## Going through crystals that contain yttrium to hit a chosen formation energy

Out of 11 crystals that contain yttrium, which one has a formation energy of -2.8779 eV/atom, within 0.1000 eV/atom? We calculate formation energy one candidate at a time with vdW-DF-C09 in SIESTA. The table below collects the volume per atom of the candidates, as found in earlier calculations.

| candidate | volume per atom (Å³) |
|---|---|
| YBi2SbS6 (Cm) | 24.898 |
| YAl3PN3 (Cm) | 14.145 |
| Y2ScAlO6 (R-3) | 11.245 |
| YAl3P3N (Cm) | 19.676 |
| YSc2Ga2N5 (I4mm) | 11.573 |
| LaYO3 (P2_1/m) | 14.676 |
| YHfNi4 (F-43m) | 13.851 |
| YGaO3 (cubic perovskite) | 11.068 |
| YSc2Al2N5 (I4mm) | 11.112 |
| YZrHf2 (P-6m2) | 23.521 |
| Y2Mg3Cd5 (Amm2) | 23.668 |

For crystals that contain yttrium, a larger volume per atom has mostly gone with a higher formation energy in earlier results, so that's a useful guide here.

First up is YSc2Al2N5: -1.8830 eV/atom. The value being too high, the search turns to YGaO3, which has a smaller volume per atom (11.068 Å³). Its calculated value is -2.8227 eV/atom. This crystal fits, and the search ends after two runs.